### A wanted density among crystals of space group P4/mmm that contain iridium: work so far

My aim is a crystal among 13 crystals of space group P4/mmm that contain iridium with a density of 9.0 g/cm³, give or take 0.3 g/cm³. I run PBE calculations in VASP for one candidate after another. The mean atomic mass of each candidate is already known and is listed below.

```
candidate,mean atomic mass (u)
Al3GaIr,69
Rh5Ir,118
IrO,104
Al4Ir,60
KZn5Ir,80
IrS,112
IrRuSi3,76
IrSi4Ge2,64
PrIrH2,84
Be2Ir,70
Ir4W,191
Rb2Ir,121
TbIr2P,144
```

Among crystals of space group P4/mmm that contain iridium, earlier results show that a higher mean atomic mass mostly goes with a higher density. I let this guide which candidate to try. First I calculated PrIrH2, and the density is 12.8 g/cm³. Above target, so the next candidate is Al4Ir, with a lower mean atomic mass of 60 u. It gives 6.0 g/cm³. From a linear estimate over the last two runs, the mean atomic mass should be about 71 u. The closest remaining candidate is Be2Ir at 70 u, which gives 9.2 g/cm³. I therefore ended the search here, since this is the crystal I set out to find.